At which biaxial strain in the (111) plane does the density of Ni2SiO4 (spinel) come to 5.37 g/cm³, within 0.01 g/cm³? Calculations with PBEsol in VASP answer the question. Runs exist only at the following settings: -2.4, -1.2, 0, +1.2 and +2.4 %.

We start at 0 % and obtain 5.39 g/cm³. The value so far is too high. Since stretching a crystal usually lowers its density, the search moves to +2.4 %, which gives 5.26 g/cm³. The runs at 0 % and +2.4 % enclose the target. A run at +1.2 %, between the two, yields 5.33 g/cm³. The search ends without a match. The target of 5.37 g/cm³ lies between the results for the neighbouring settings 0 % and +1.2 %, yet both miss the tolerance. Of the two, 0 % comes closest with 5.39 g/cm³. Linear interpolation puts the target at roughly +0.4 %.